### Volume per atom of HfTiS4 (P-3m1) as a function of strain along [0001] under uniaxial stress

Calculations with r2SCAN+rVV10 in VASP 6.6.1 are used to find the strain along [0001] under uniaxial stress at which HfTiS4 (P-3m1) attains a volume per atom of 21.034 Å³, to within 0.030 Å³. Calculations are available only at the settings -1.2, 0, +1.2 and +2.4 %.

The first run, at 0 %, gives 20.812 Å³. Physical reasoning fixes the next step. The present value is too low, and stretching a crystal usually gives it more volume, so the search continues with +1.2 %, giving 21.038 Å³. With the result inside the tolerance, the search is complete after two runs.